The task is to find the pressure at which ZnIn2O4 (Pnma) has a band gap of 2.173 eV. A result within 0.005 eV counts. We use HSE06@PBE in GPAW. The crystal structures were relaxed beforehand, with PBEsol. Our choice is limited to 0, 1.5, 3, 4.5 and 6 GPa. Any other setting is outside what we can compute.

First try: 6 GPa. This gives 2.254 eV. We started at the extreme setting. The value was too high. So we can only move in one direction, and 4.5 GPa comes next. It gives 2.224 eV. Draw a straight line through the last two runs. It reaches the target at about 1.9 GPa. The nearest available setting is 1.5 GPa. It gives 2.163 eV. The runs at 1.5 GPa and 4.5 GPa sit on either side of the target. A setting between them is next: 3 GPa. It gives 2.189 eV. None of the settings gives a result within the tolerance. The target of 2.173 eV is bracketed by the neighbours 1.5 GPa and 3 GPa. Of these, 1.5 GPa comes closest, with 2.163 eV. If we join the two results by a straight line, the target sits at about 2.1 GPa.

All runs are collected in the following table. They appear in the order in which they were done.

| pressure (GPa) | band gap (eV) |
|---|---|
| 6 | 2.254 |
| 4.5 | 2.224 |
| 1.5 | 2.163 |
| 3 | 2.189 |